The goal was to find, among 14 crystals of two elements, a crystal with an elastic constant C33 of 432 GPa, give or take 20 GPa. Candidates were calculated one by one with revPBE in SIESTA 5.4.2.

The table below shows the mean nearest-neighbour distance for every candidate, taken from earlier calculations.

```
candidate,structure,mean nearest-neighbour distance (Å)
SiC,P6_3mc,1.9047
Al2Ru,P4/mmm,2.5641
CdAu,WC type,2.9652
Al2Rh,P4/mmm,2.5667
Al2Ir,P4/mmm,2.5729
Al2Pt,P4/mmm,2.6029
CdPd,WC type,2.8566
Ge3C,P-4m2,2.2214
SiC,wurtzite,1.9024
AlAs,wurtzite,2.4997
ZrO2,rutile,2.1236
SiGe3,P-4m2,2.4851
CdAg,WC type,3.0094
AlSb,wurtzite,2.7155
```

Previous calculations on crystals of two elements had shown a tendency for the elastic constant C33 to be lower when the mean nearest-neighbour distance was larger. That tendency guided which candidate came next. SiC (P6_3mc) was calculated first. Its elastic constant C33 came to 532 GPa. Too high, and the search moved to a larger mean nearest-neighbour distance, choosing ZrO2 (2.1236 Å), which gave 422 GPa. This was the crystal in question, since its value lay within the tolerance of the target.